The task is to find the volume per atom at which Sb (fcc) has a pressure of −3.1 GPa, within 0.2 GPa. Each trial is a PBE0 calculation in VASP 6.6.1. Only the settings 25.066, 26.133, 26.572, 27.199 and 28.266 Å³ can be computed. Intermediate values are not available.

The first run, at 26.572 Å³, gives −0.7 GPa. As the current value is too high and a smaller volume means a higher pressure, the search moves to 28.266 Å³. This gives −3.6 GPa.

The target lies between the results at 26.572 Å³ and 28.266 Å³, so the next run is at 27.199 Å³, between the two. It gives −3.1 GPa. This is within the tolerance, so the search stops here.